Which biaxial strain in the (001) plane gives NiWO4 (P2/c) an effective hole mass of 2.31 mₑ, within 0.01 mₑ? We address this with PW91 calculations in SIESTA. The geometries come from an earlier relaxation with r2SCAN. Calculations are available only at -1.5, -0.75, 0, +0.75 and +1.5 %.

We start at -1.5 %. This gives 2.23 mₑ. A value that is too low results from the first, extreme setting. Only the settings on one side stay in play. 0 % follows and gives 2.36 mₑ.

A linear estimate places the target near -0.58 %. The closest available setting is -0.75 %. The run gives 2.31 mₑ. The search is complete after three runs, as this result lies within the tolerance.